The question here is at which biaxial strain in the (001) plane the density of Si (I4_1/amd) reaches 3.148 g/cm³, within 0.006 g/cm³. I answered it with PBEsol calculations in VASP. We were limited to runs at -1, 0, +1 and +2 %.

The first calculation is at 0 %. The result is 3.104 g/cm³. So far the result is too low. Since stretching a crystal usually lowers its density, the next setting should be -1 %. The run with -1 % gives 3.147 g/cm³. This value is close enough to 3.148 g/cm³. No further runs are needed.